Which of 11 crystals that contain tellurium has an effective hole mass of 0.396 mₑ, within 0.050 mₑ? Calculations with r2SCAN in VASP, one candidate at a time, can find out.

For every candidate, the minimum direct gap is known from previous calculations:

| candidate | structure | minimum direct gap (eV) |
|---|---|---|
| LiTaTeO6 | Imma | 3.67 |
| Rb2TeBr6 | Fm-3m | 2.41 |
| SnPb5Te6 | C2/m | 0.79 |
| K2TeCl6 | P2_1/c | 3.17 |
| Cd2TeS | P-4m2 | 0.92 |
| MgBeCd2Te4 | P3m1 | 1.74 |
| Pb2TeO5 | C2/m | 2.18 |
| AlGaIn6Te8 | Amm2 | 0.42 |
| Na2AlGaTe4 | Pc | 2.21 |
| Mg3CdTeS3 | P3m1 | 1.48 |
| Mg2BeCd2HgTe6 | Pm | 1.54 |

For crystals that contain tellurium, earlier calculations suggest that the effective hole mass is mostly larger when the minimum direct gap is larger. The choice of candidates follows that trend. To begin, Mg2BeCd2HgTe6 is calculated. Its effective hole mass is 0.289 mₑ. Since the value is below the target, MgBeCd2Te4 follows, its minimum direct gap of 1.74 eV being larger. It returns 0.365 mₑ. That matches the target of 0.396 mₑ, so this crystal is the one sought.